We look for the pressure at which the longitudinal speed of sound of BeTe (zinc blende) reaches 5.137 km/s, within 0.020 km/s, using LDA in Quantum ESPRESSO. Runs can only be done at 0, 2, 4 and 6 GPa.

Starting at 0 GPa, the calculation yields 4.815 km/s. Since the opening run used a limiting setting and its value was too low, only one side is left to try. Running 4 GPa next gives 5.045 km/s. Next, a linear estimate: about 5.6 GPa. The nearest available setting is 6 GPa, and it gives 5.144 km/s. The target of 5.137 km/s is thus met within the tolerance after three runs.

The runs described above are listed below in the order they were made.

| pressure (GPa) | longitudinal speed of sound (km/s) |
|---|---|
| 0 | 4.815 |
| 4 | 5.045 |
| 6 | 5.144 |